We want the share of P replaced by C at which TaP (WC type) has a bulk modulus of 255.0 GPa, to within 5.0 GPa. To find it we run PBEsol in the unnamed code at several settings. Only 0, 33.3, 66.7 and 100 % are available as settings for a run.

We start at 0 % and get 215.9 GPa. The first run sat at one end of the available range and came out too low, so only settings on one side remain. The next run uses 66.7 % and gives 258.4 GPa. That is within the tolerance, so the search ends here. Interpolation between our runs puts the exact value of 255.0 GPa at roughly 61.4 %.